The band gap of Y2SeO2 (P-3m1) should come to 2.22 eV, within 0.01 eV. I searched for the strain along [0001] under uniaxial stress that does this, using PBE in VASP 6.6.1. The calculations can only be done at -2, -1, 0, +1 and +2 %, so those are the values to pick from.

The starting point was 0 %, which gave 2.15 eV. That was below the target, and one run can't show the direction. A second run at -2 % gave 2.29 eV.

Drawing a straight line through the last two points gives about -1.0 %. The closest I could run was -1 %, which gave 2.22 eV. This lies within the tolerance of the target. The search took three runs.